We want to find the pressure at which InGaZnO4 (R3m) has a shortest interatomic distance of 1.885 Å, give or take 0.004 Å. To get there, we run PBEsol in the unnamed code. Keep in mind that the choices are 0, 0.9, 2.1, 3, 4.5, 9, 15, 22.5 and 30 GPa. We can't do a run at any other setting.

First try: 0 GPa, which gives 1.914 Å.

So far the result is too high. The physics helps here: pressure usually brings the atoms closer together. Following that, we pick 4.5 GPa, which comes out at 1.898 Å.

A straight line through the last two runs hits the target at about 8.16 GPa. The nearest setting we can use is 9 GPa, which gives 1.885 Å.

That lands inside the tolerance around the target of 1.885 Å, so we stop.